### Al2Ni (P-3m1): adjusting thickness of a film with (11-20) faces to obtain a required mean nearest-neighbour distance

The mean nearest-neighbour distance of Al2Ni (P-3m1) is to be brought to 2.4152 Å, within 0.0010 Å, by adjusting the thickness of a film with (11-20) faces. All runs use MACE-MPA-0 in MACE. Calculations are available only at the following settings: 5.6, 7, 8.3 and 9.7 Å.

At 5.6 Å, the initial calculation yields 2.3831 Å.
An extreme setting was used for the first run, and the resulting value fell short of the target. The remaining settings all lie on one side of it. Of these, 8.3 Å came next and gave 2.4110 Å.
The change was in the right direction but insufficient. Continuing to 9.7 Å yields 2.4145 Å.
The target is thereby reached within the tolerance, which ends the search after a total of three runs.

For reference, every run from the preceding account is given below in the sequence in which it was made.

```
thickness (Å)  mean nearest-neighbour distance (Å)
5.6                                         2.3831
8.3                                         2.4110
9.7                                         2.4145
```